Finding the pressure at which ZrTi2Pb3O9 (P4/mmm) attains a chosen mean nearest-neighbour distance

At what pressure does ZrTi2Pb3O9 (P4/mmm) reach a mean nearest-neighbour distance of 2.125 Å, within 0.001 Å? I addressed this with a series of PBEsol calculations in VASP 6.6.1. Calculations can be carried out only at the following settings: 0, 1.5, 3 and 6 GPa.

My first run used 6 GPa and gave a value of 2.108 Å. Given that pressure usually brings the atoms closer together, and that the value so far was too low, the appropriate next setting was 3 GPa. At this setting I found 2.117 Å.

From a linear estimate through the last two points, the target should lie at roughly 0.3 GPa. I chose 0 GPa as the nearest available setting, which gave 2.127 Å. Since the results at 0 GPa and 3 GPa bracket the target, I chose 1.5 GPa, which lies between them. It gave 2.122 Å. For the adjacent settings 0 GPa and 1.5 GPa, the results enclose 2.125 Å but remain outside the tolerance. I found the closest agreement for 0 GPa, with 2.127 Å. Linear interpolation between 0 GPa and 1.5 GPa suggests that the target corresponds to about 0.6 GPa.

Below, each of the runs described above appears in the order in which I performed it.

| pressure (GPa) | mean nearest-neighbour distance (Å) |
|---|---|
| 6 | 2.108 |
| 3 | 2.117 |
| 0 | 2.127 |
| 1.5 | 2.122 |